This memo covers a search through 9 crystals that contain oxygen for an elastic constant C33 of 97.9 GPa, with a tolerance of 10.0 GPa. I run SevenNet-l3i5 calculations in SevenNet on one candidate at a time.

I collected the volume per atom of the candidates from earlier calculations in the following table.

```json
[
  {"candidate": "Sc2RuBiO6", "structure": "R3", "volume per atom (Å³)": 12.83},
  {"candidate": "Ca5Te4O", "structure": "I4/mmm", "volume per atom (Å³)": 29.77},
  {"candidate": "Li2NbVO6", "structure": "R-3", "volume per atom (Å³)": 10.32},
  {"candidate": "MgSb2O6", "structure": "P4_2/mnm", "volume per atom (Å³)": 11.65},
  {"candidate": "Ba2NbFeO6", "structure": "P4/mmm", "volume per atom (Å³)": 14.01},
  {"candidate": "GdGaO3", "structure": "R3c", "volume per atom (Å³)": 11.83},
  {"candidate": "PbSb2O6", "structure": "R3", "volume per atom (Å³)": 15.24},
  {"candidate": "Al4CN2O", "structure": "I-42m", "volume per atom (Å³)": 11.07},
  {"candidate": "Ta2CdO6", "structure": "P4_2/mnm", "volume per atom (Å³)": 12.82}
]
```

Earlier results for crystals that contain oxygen show that those with a larger volume per atom mostly have a lower elastic constant C33. This relation guides the choice among the candidates.

The first calculation, for Li2NbVO6, gives an elastic constant C33 of 234.7 GPa. That is too high, so the next candidate should have a larger volume per atom. I chose PbSb2O6, whose volume per atom is 15.24 Å³. It gives 34.7 GPa. A straight line through the last two results puts the target at a volume per atom of about 13.69 Å³. Of the remaining candidates, Ba2NbFeO6 comes nearest (14.01 Å³), and it gives 193.4 GPa. I am closing this search without a match after three runs. To reach 97.9 GPa, the results and the search rule put the required volume per atom between 14.01 Å³ and 15.24 Å³, and I have no untried candidate in that interval. The nearest result came from PbSb2O6, with 34.7 GPa.